We sought the pressure at which the volume per atom of WMo (R-3m) reaches 15.3 Å³ within 0.1 Å³, using PBEsol calculations in Quantum ESPRESSO. Calculations are available only at the following settings: 0, 3, 6 and 12 GPa.

We began at 0 GPa, which yields 15.9 Å³.

It is known that pressure lowers the volume per atom. As the value so far was too high, the search moved to 3 GPa, where the result was 15.7 Å³.

The direction was correct but the step too small, and a further run at 12 GPa yields 15.3 Å³.

The tolerance is thus satisfied, and the search terminates after three runs.